**Search over pressure for a chosen band gap of Cs2GePbI6 (P4/mmm)**

This search determined the pressure at which the band gap of Cs2GePbI6 (P4/mmm) equalled 0.5 eV within 0.1 eV, using AM05 in SIESTA. Structural relaxation had been carried out earlier with a different method, PBE. The available settings were limited to 0, 1.5, 3 and 6 GPa, and no runs were made at other values.

A first calculation at 0 GPa yielded 0.8 eV. The value from the first run was too high, and that run had already used a setting at the limit of the range. This left settings on one side only. The run with 1.5 GPa gave 0.6 eV. The result lay within the tolerance around the target of 0.5 eV, so no further run was made.